## Selecting among crystals of two elements by elastic constant C12

To find which of 14 crystals of two elements has an elastic constant C12 of 191 GPa within 7 GPa, candidates are calculated singly with LDA in VASP. For each candidate, the volume per atom is known from earlier calculations:

| candidate | structure | volume per atom (Å³) |
|---|---|---|
| MgS | zinc blende | 21.944 |
| FeCo3 | Cu3Au type | 9.710 |
| NiSi2 | fluorite | 12.838 |
| CdSe | wurtzite | 27.342 |
| ZrO2 | fluorite | 10.622 |
| WSi2 | P6_222 | 13.185 |
| RuSi | P2_13 | 12.751 |
| HfSe2 | CdI2 type | 23.308 |
| VMn | CsCl type | 11.117 |
| CaLi2 | cubic Laves | 25.578 |
| CrN | rock salt | 7.955 |
| ZnO | zinc blende | 11.425 |
| LaH2 | fluorite | 14.316 |
| Cu2Se | antifluorite | 15.148 |

For crystals of two elements, earlier results link the volume per atom to the elastic constant C12: where the volume per atom is larger, the elastic constant C12 is mostly lower. The choice of candidates follows this. The search starts with NiSi2, which gives 144 GPa. Since the value is below the target, CrN is chosen for its smaller volume per atom of 7.955 Å³. Its result is 193 GPa. This crystal meets the target of 191 GPa, so the search stops here.